# Searching among crystals that contain copper for a particular Debye temperature

My aim was a crystal with a Debye temperature of 229.89 K, within 5.00 K, chosen from 10 crystals that contain copper. I calculated each candidate's Debye temperature in turn with EAM in LAMMPS 22 Jul 2025. For every candidate, the mean atomic mass is already known:

\begin{tabular}{lr}
\hline
candidate & mean atomic mass (u) \\
\hline
CoCu2Ag (P3m1) & 73.5 \\
CoCu3 (Pmmm) & 62.4 \\
Cu2AgPt (Pmm2) & 107.5 \\
Fe8Ni3Cu (P-3m1) & 57.2 \\
Cu3AgPt2 (Pm) & 114.8 \\
CoNi3Cu8Ag4 (P3m1) & 73.4 \\
NiCu6Pt (P4/mmm) & 79.4 \\
Fe2Co3Cu3 (P-4m2) & 59.9 \\
Cu3AgPt (Cm) & 98.7 \\
Co2CuAg (R3m) & 72.3 \\
\hline
\end{tabular}

In earlier results for crystals that contain copper, a higher mean atomic mass is mostly paired with a lower Debye temperature. I used that pattern to decide which candidate to try.

First up is CoCu2Ag, with a Debye temperature of 270.96 K. That is too high, so next comes a crystal with a higher mean atomic mass: Cu3AgPt, with 98.7 u. It gives 239.62 K. A linear estimate points to a mean atomic mass of roughly 106.5 u. Among the remaining crystals, Cu2AgPt is closest at 107.5 u, and its result is 227.14 K. So this is the crystal the search was meant to find.